Transverse speed of sound across a set of crystals of three elements

The aim is to find, among 12 crystals of three elements, one with a transverse speed of sound of 1.64 km/s within 0.10 km/s. Candidates are calculated one after the other with PBE in VASP.

Values of the mean nearest-neighbour distance for all candidates were available from earlier calculations and are collected below.

```
candidate  structure  mean nearest-neighbour distance (Å)
Co2RhRu       P4/mmm                                 2.58
Sc2Ti2O7       Fd-3m                                 2.00
Al3AsP2         Imm2                                 2.40
Cd3Te2S        I-4m2                                 2.74
ScInN2         P-3m1                                 2.30
Cd4TeS3        P-43m                                 2.62
AlBP2          P-4m2                                 2.13
Ni2SbAs        P-6m2                                 2.49
AlNiCu          P3m1                                 2.49
Mg5ZnS6         Cmmm                                 2.59
Sc3AlO6           R3                                 1.99
CsHgSb      P6_3/mmc                                 3.29
```

For crystals of three elements, earlier results indicate that the transverse speed of sound is mostly lower where the mean nearest-neighbour distance is larger. The choice of candidates follows this.

The search begins with CsHgSb. Its transverse speed of sound is 1.35 km/s. This lies below the target. With its smaller mean nearest-neighbour distance of 2.74 Å, Cd3Te2S is calculated next and gives 1.63 km/s. This crystal meets the target of 1.64 km/s within the tolerance, and the search stops.